# A crystal with a given formation energy among crystals that contain titanium

We search 13 crystals that contain titanium for a formation energy of -2.17 eV/atom, allowing 0.03 eV/atom. One candidate at a time is calculated with PBE+D3(BJ) in the unnamed plane-wave code.

Earlier calculations give the mean nearest-neighbour distance of each candidate:

| candidate | structure | mean nearest-neighbour distance (Å) |
|---|---|---|
| TiPtSe4 | P-3m1 | 2.537 |
| TiCl3 | R-3 | 2.411 |
| Zr3TiSe4S4 | P3m1 | 2.564 |
| TiTeS | P-6m2 | 2.606 |
| TiTeS | P6_3mc | 2.536 |
| Zr3Hf4TiS16 | P-3m1 | 2.514 |
| ZrTiSe2S2 | P-3m1 | 2.551 |
| TiWO4 | P-6m2 | 2.021 |
| Ti2SnS6 | P-3m1 | 2.469 |
| TiNb2SnS8 | P3m1 | 2.480 |
| TiCl4 | P2/c | 2.256 |
| Ti4Se3S5 | P3m1 | 2.470 |
| ZrTiSe4 | P-3m1 | 2.616 |

The choice of candidate rests on a trend from earlier results for crystals that contain titanium. Those with a larger mean nearest-neighbour distance mostly show a higher formation energy.

The first candidate is ZrTiSe4, with a formation energy of -1.21 eV/atom. Above the target: the next choice is TiCl4, with a smaller mean nearest-neighbour distance of 2.256 Å, giving -1.68 eV/atom. Too high, so we move to a smaller mean nearest-neighbour distance. For TiWO4, with 2.021 Å, the result is -2.18 eV/atom. TiWO4 reaches the target, at -2.18 eV/atom, after three runs in total.